**Finding the thickness of a film with (10-10) faces that sets the minimum direct gap of ZnSe (wurtzite)**

The target is a minimum direct gap of 2.860 eV for ZnSe (wurtzite), within 0.030 eV. The setting to vary is the thickness of a film with (10-10) faces. Each run uses HSE06@PBE in GPAW. The geometries used here were relaxed with another method, PBEsol. Runs are possible only at 3.5, 6.9, 10.4 and 13.8 Å.

The calculation at 3.5 Å comes first. It gives 3.300 eV. Run one used an end setting and came out too high. That leaves settings on one side only. Next is 10.4 Å, which gives 2.737 eV.

Between 3.5 Å and 10.4 Å the target is crossed. The next setting is 6.9 Å. It gives 2.869 eV. The result is close enough to 2.860 eV. The search ends after three runs.